Calculations with PBE+U in VASP, made one candidate at a time, are used to find which of 12 crystals of space group Cmcm reaches a volume per atom of 18.76 Å³, within 0.20 Å³. The table below gives the mean atomic mass, already known, for each of the candidates.

\begin{tabular}{lr}
\hline
candidate & mean atomic mass (u) \\
\hline
K2Na4MnO5 & 25 \\
GdFe2SiC & 62 \\
La3VPbO8 & 62 \\
EuRu2BP & 79 \\
Rb2EuTl7 & 175 \\
Gd3BrO4 & 77 \\
RbCrPtF7 & 47 \\
FeSeO4 & 33 \\
Na4CoAuO5 & 39 \\
Na2CrOF4 & 24 \\
Eu2AlIr4Si4 & 110 \\
RbKNiF5 & 35 \\
\hline
\end{tabular}

The choice is guided by what earlier results show for crystals of space group Cmcm: those with a higher mean atomic mass mostly also have a larger volume per atom.

For EuRu2BP, the first crystal calculated, the volume per atom is 15.89 Å³. The result falls short, pointing to a crystal with a higher mean atomic mass. We take Eu2AlIr4Si4, at 110 u, and obtain 18.81 Å³. With that result, the search has found its crystal, after two runs.